**Finding the biaxial strain in the (001) plane that gives CsF (rock salt) a set band gap**

Task: find the biaxial strain in the (001) plane at which CsF (rock salt) has a band gap of 5.41 eV ± 0.01 eV, using PBEsol in Quantum ESPRESSO. You can run the calculation at 0, +0.75, +1.5 and +2.25 %, but at no other setting.

A first calculation at +2.25 % yields 5.21 eV. An extreme setting was tried first. Its result falls short of the target, which leaves settings on one side only. Next: +1.5 %, with 5.28 eV. A straight line through the last two runs reaches the target near +0.11 %. The nearest available setting is 0 %, which gives 5.41 eV. That meets the target 5.41 eV within the tolerance. Search complete after three runs.

Table of the runs described above, in the order made:

| strain (%) | band gap (eV) |
|---|---|
| 2.25 | 5.21 |
| 1.5 | 5.28 |
| 0 | 5.41 |